Our search covers 11 sheets that contain molybdenum. The target is an electron affinity of 4.63 eV with a tolerance of 0.03 eV. Each step is one calculation with LDA in SIESTA. Before we begin, it helps to see what is known. Earlier calculations give the following mean nearest-neighbour distances for the candidates.

```json
[
  {"candidate": "ZrMo2O8", "form": "single layer", "mean nearest-neighbour distance (Å)": 1.78},
  {"candidate": "WMoTe4", "form": "2 layers", "mean nearest-neighbour distance (Å)": 2.72},
  {"candidate": "WMoSe2S2", "form": "single layer", "mean nearest-neighbour distance (Å)": 2.43},
  {"candidate": "WMoSe4", "form": "4 layers", "mean nearest-neighbour distance (Å)": 2.53},
  {"candidate": "MoTe4Br", "form": "2 layers", "mean nearest-neighbour distance (Å)": 2.77},
  {"candidate": "Mo2Se3S", "form": "2 layers", "mean nearest-neighbour distance (Å)": 2.46},
  {"candidate": "NbReMo2S8", "form": "single layer", "mean nearest-neighbour distance (Å)": 2.38},
  {"candidate": "MoTe2", "form": "single layer", "mean nearest-neighbour distance (Å)": 2.72},
  {"candidate": "W2MoSe6", "form": "single layer", "mean nearest-neighbour distance (Å)": 2.53},
  {"candidate": "Mo2SeS3", "form": "2 layers", "mean nearest-neighbour distance (Å)": 2.41},
  {"candidate": "WMoS4", "form": "3 layers", "mean nearest-neighbour distance (Å)": 2.39}
]
```

Earlier results for sheets that contain molybdenum show that those with a larger mean nearest-neighbour distance mostly have a smaller electron affinity. We use this to guide the choice.

The search opens with MoTe2, whose electron affinity turns out to be 3.90 eV. The result falls short of the target. So we look for a smaller mean nearest-neighbour distance and take NbReMo2S8, with 2.38 Å. Its result is 4.45 eV. We are below the target, so the next crystal should have a smaller mean nearest-neighbour distance. ZrMo2O8 fits, with 1.78 Å, and gives 5.82 eV. No crystal turned up this time. Taken together, the results and the search rule point to a mean nearest-neighbour distance between 1.78 Å and 2.38 Å. Yet every candidate still untried lies outside that interval. So the search closes here, and the best result remains that of NbReMo2S8, with 4.45 eV.